Adjusting share of In replaced by Sc to reach a target band gap for In2O3 (C2/m)

Question: at which share of In replaced by Sc does the band gap of In2O3 (C2/m) reach 0.56 eV, within 0.10 eV? Answered with PBE calculations in SIESTA. The calculations used structures previously relaxed with PBEsol. Runs are limited to 0, 33.3, 66.7, 83.3 and 100 %.

Run 1 at 83.3 % yields 3.35 eV. This is too high, but one point gives no direction. Trying 66.7 %, which gives 2.82 eV. Still short of the target. Going further, to 33.3 %, gives 1.86 eV. Continuing in the same direction to 0 % gives 0.62 eV. That lies close enough to the target of 0.56 eV, and the search stops here after four runs.

All runs described above are listed below in the order in which they were made.

\begin{tabular}{lr}
\hline
share replaced (\%) & band gap (eV) \\
\hline
83.3 & 3.35 \\
66.7 & 2.82 \\
33.3 & 1.86 \\
0 & 0.62 \\
\hline
\end{tabular}